# Finding the pressure at which Zr3HfO8 (Amm2) reaches a target lattice parameter a

We want a lattice parameter a of 3.559 Å for Zr3HfO8 (Amm2), within 0.004 Å. The setting to change is the pressure. All runs are PBE calculations in VASP 6.6.1. The choice is limited to 0, 5, 10 and 15 GPa. A run at a setting in between is not possible.

The first run, at 0 GPa, gives 3.615 Å. So far the result is too high. Because pressure usually shortens the lattice parameters, the next setting is 5 GPa. It gives 3.590 Å. We draw a straight line through the last two results. It meets the target near 11.2 GPa. We run at 10 GPa, the closest setting, and get 3.567 Å. Still not there. We continue in the same direction to 15 GPa, which gives 3.546 Å. There is no setting between 10 GPa and 15 GPa. The target, 3.559 Å, falls between their results, but neither is close enough. The best we can do is 10 GPa, which gives 3.567 Å. If the value changed linearly between the two, it would reach the target at about 11.9 GPa.